This search goes through 9 crystals that contain iron, calculating one net spin moment per atom at a time with HSE06 in the unnamed plane-wave code, until one comes within 0.07 μB of 1.37 μB.

We start from the density of states near the Fermi level of each candidate, which earlier calculations have already provided:

```
candidate             DOS within 0.2 eV of the Fermi level (states/eV per atom)
BaYFe2O5 (P4/mmm)                                                          0.06
FeSn (P6/mmm)                                                              0.31
SrYFe2O5 (P4/mmm)                                                          0.04
Fe7Co (Fm-3m)                                                              0.66
Fe2NiPt5 (I4/mmm)                                                          0.34
FeCo (CsCl type)                                                           0.14
Fe7Cu (Fm-3m)                                                              0.54
Sc2Zn4FeGe2 (I4/mmm)                                                       0.32
FeSb (P6/mmm)                                                              0.41
```

For crystals that contain iron, a higher density of states near the Fermi level has mostly gone together with a larger net spin moment per atom in earlier results, and this helps us decide which candidate to try.

A first calculation for Fe7Cu gives 2.67 μB.

The value lies above the target. We therefore choose a crystal with a lower density of states near the Fermi level, namely FeSn (0.31 states/eV per atom), which gives 1.39 μB.

Since this is close enough to 1.37 μB, we have found the crystal and stop here after two runs.